Which pressure brings the change in volume per atom of MgS (rock salt) to -3.42 %, within 0.40 %, was established by successive PET-MAD-S 1.6 calculations with UPET. Only the settings 3, 6, 9 and 12 GPa can be examined, as the runs are restricted to these values.

Starting at 6 GPa, the calculation gives -6.26 %. To learn how the value responds, a second run at 12 GPa follows the first, too low, result. It gives -11.17 %. According to a linear estimate from the last two runs, the target lies near 2.5 GPa. At 3 GPa, the nearest setting available, the calculation yields -3.36 %. This lies within the tolerance, and the search ended there.